Which biaxial strain in the (0001) plane brings the effective electron mass of Sc2Ge2Te5 (P-3m1) to 0.562 mₑ, within 0.010 mₑ? rVV10 calculations in the unnamed code are made at several settings to find out. Runs are available only at -3, -2, -1 and 0 %.

The first run, at 0 %, gives 0.518 mₑ.
An end-of-range setting was used first. Its value was too low, and only one direction was left open. The next run, at −2 %, gave 0.641 mₑ.
A straight line through the last two runs reaches the target at about −0.7 %. The nearest available setting, −1 %, gives 0.568 mₑ.
This meets the target of 0.562 mₑ within the tolerance, and the search stops after three runs.